## Setting the density of CoNiIrSi6 (I4mm) by means of pressure

The density of CoNiIrSi6 (I4mm) depends on the pressure. The aim is a value of 6.42 g/cm³, within 0.02 g/cm³. The runs use MACE-MPA-0 in MACE. Calculations are available only at 0, 3, 6 and 12 GPa.

At 0 GPa, the first run gives 6.32 g/cm³.

A result that is too low calls for a change of setting. The change is chosen because pressure raises the density. 6 GPa is taken next. It yields 6.52 g/cm³.

The straight line through the last two points gives 3.0 GPa. The nearest possible setting is 3 GPa. There the value is 6.42 g/cm³.

This value is close enough to the target. The search is complete.